## Screening crystals that contain hafnium for a chosen formation energy

Question: which of the 11 crystals that contain hafnium has a formation energy of -2.5126 eV/atom, within 0.0800 eV/atom? I calculate the formation energy with PBEsol in GPAW, one candidate at a time. For all candidates the mean atomic mass is known beforehand, as listed here:

```
candidate          mean atomic mass (u)
KHf2TiO6 (Amm2)                   53.99
HfSnTe4 (Imma)                   134.60
Hf2AsP (P6_3/mmc)                115.72
HfSn3S8 (R-3m)                    65.92
ZrHfNb2N4 (P3m1)                  63.94
Hf3C2N (Immm)                     95.58
HfSn5O6 (P-6)                     72.34
HfGe3O8 (P2/m)                    43.70
HfGe3O8 (Cm)                      43.70
HfSi3O8 (C2/m)                    32.56
HfPbSO2 (P4/mmm)                  89.95
```

In earlier results for crystals that contain hafnium, mean atomic masses and formation energies mostly rise together, a higher mean atomic mass with a higher formation energy. That guides which candidate I try.

1. I begin with Hf3C2N and get -1.3579 eV/atom.
2. The result is too high. Next is KHf2TiO6, with a mean atomic mass of 53.99 u, which is lower. It gives -2.8742 eV/atom.
3. A straight line through the last two results puts the target at a mean atomic mass of about 63.91 u. Of the candidates left, ZrHfNb2N4 is nearest (63.94 u), and it gives -1.5915 eV/atom.

Stopping the search. The rule I followed, together with the results so far, points to a mean atomic mass between 53.99 u and 63.94 u for the crystal I am after. I have no untried candidate in that window. Of everything I computed, KHf2TiO6 came closest, at -2.8742 eV/atom.